A target mean nearest-neighbour distance among crystals of space group Pmm2

Which of the 14 crystals of space group Pmm2 has a mean nearest-neighbour distance of 2.9103 Å, within 0.0300 Å, is found by calculating candidates in turn with PBEsol in the unnamed code. The table below gives the known mean atomic mass of each candidate.

```
candidate       mean atomic mass (u)
MnCd3S4                         65.1
Nb2CuIr                        110.4
ZrTiGePbO6                      51.5
AlGaSbN                         58.1
Zr4TeO7                         50.4
Ag3Sb                          111.3
Al5GaAs6                        54.5
Ta2NbPO10                       46.1
Hf3SiGe2Sn2O16                  50.1
LaNbPb2S2O4                     77.4
Ca2In2O5                        43.3
TaPb2BiO6                       90.0
Ti2Al3Co                        39.3
Ni3Pd3Sn2                       91.6
```

Earlier results for crystals of space group Pmm2 show that those with a higher mean atomic mass mostly have a larger mean nearest-neighbour distance. This guides the choice of the next candidate.

1. MnCd3S4 is calculated first and gives 2.4401 Å.
2. The value is below the target. The next candidate, Ni3Pd3Sn2, has a higher mean atomic mass of 91.6 u and yields 2.6257 Å.
3. The last result is too low, so the next candidate has a higher mean atomic mass: Ag3Sb, with 111.3 u. It gives 2.9010 Å.

The tolerance is met, and the search ends with this crystal.